We searched among 9 point defects in crystals that contain nitrogen for one with a change in volume per atom of 4.0 %, within 0.2 %, calculating the change in volume per atom with PBEsol in the unnamed code for one candidate at a time.

Earlier calculations provide the distance to the site's neighbours for each candidate, and these values are collected in the following table.

\begin{tabular}{lrrr}
\hline
candidate & crystal structure & defect & mean distance to neighbours (Å) \\
\hline
Mg3N2 & P6\_3/mmc & S-doped, cell of 70 atoms & 2.340 \\
GaN & rock salt & 25\% Co & 2.081 \\
Sc2GaN3 & Cmc2\_1 & Cd-doped, cell of 36 atoms & 2.295 \\
TiSiN2O & Cc & Al-doped, cell of 30 atoms & 1.833 \\
CuBC4N4 & P-43m & Bi-doped, cell of 40 atoms & 2.423 \\
Zr3HfNb2N6 & P-6m2 & 16.7\% Sn & 2.781 \\
Mn3AgN & P-4m2 & Mg-doped, cell of 30 atoms & 2.014 \\
HfTi2N3 & P-3m1 & Cl-doped, cell of 24 atoms & 2.406 \\
ScAl2GaN4 & Pm & Mg-doped, +3\% biaxial strain in the (010) plane, cell of 32 atoms & 2.077 \\
\hline
\end{tabular}

The choice of candidates was guided by earlier results for point defects in crystals that contain nitrogen, in which a larger distance to the site's neighbours mostly goes together with a larger change in volume per atom.

The initial calculation, for S-doped Mg3N2, gives 2.9 %. This is below the target, so we turned to a crystal with a larger distance to the site's neighbours, namely Bi-doped CuBC4N4 (2.423 Å), which gives 4.0 %. The crystal thus meets the target of 4.0 % within the tolerance and is the one the search was aimed at.